Which of 12 crystals of space group C2 that contain selenium has a Debye temperature of 187.0 K, within 5.0 K? We calculate the Debye temperature with PET-OMat-S in UPET, one candidate at a time.

Earlier calculations give the mean nearest-neighbour distance of each candidate, as the following table lists.

| candidate | mean nearest-neighbour distance (Å) |
|---|---|
| Ga4Ag2As2Se3S | 2.4650 |
| Cd2Cu3AgSn2Se8 | 2.5028 |
| Ga4FeAgSe8 | 2.4335 |
| Cd2HgTeSeS | 2.6732 |
| Ga2Cu2SeS3 | 2.3252 |
| InTlCu2Se2S2 | 2.4138 |
| Mg3HgGe2Se8 | 2.4742 |
| In2Cu2Se3S | 2.4157 |
| GaIn3Hg2Se8 | 2.5850 |
| Zn4Te2SeS | 2.4938 |
| Ga2Cu2Se3S | 2.3582 |
| Li2In2SeS3 | 2.4800 |

Among crystals of space group C2 that contain selenium, a larger mean nearest-neighbour distance mostly goes with a lower Debye temperature, as earlier results show. The search uses this to choose its candidates.

For Ga2Cu2SeS3, the first candidate, the calculated Debye temperature is 330.6 K.

Since the value is too high, we choose GaIn3Hg2Se8, with a larger mean nearest-neighbour distance of 2.5850 Å. The calculation gives 167.6 K.

Since the value is too low, we choose Cd2Cu3AgSn2Se8, with a smaller mean nearest-neighbour distance of 2.5028 Å. The calculation gives 201.0 K.

The results collected so far and the rule behind the search point to a mean nearest-neighbour distance between 2.5028 Å and 2.5850 Å. The untried candidates do not reach into this window, so the search closes without a find. Of the crystals computed, Cd2Cu3AgSn2Se8 comes closest, with 201.0 K.